Search over biaxial strain in the (001) plane for a target strain normal to the plane of Al2Ni (I4/mmm)

At which biaxial strain in the (001) plane does the strain normal to the plane of Al2Ni (I4/mmm) come to -0.499 %, within 0.100 %? Runs with PBEsol in VASP were made to find out. No runs were possible between or beyond the listed settings, which were -1, -0.5, +0.5 and +1 %.

The search began at -1 %, which gave 1.479 %. The value so far was too high. Since a crystal that is stretched in a plane usually gets thinner across it, the next run used +0.5 %, which gave -0.528 %. This was within the tolerance, and the search ended after two runs.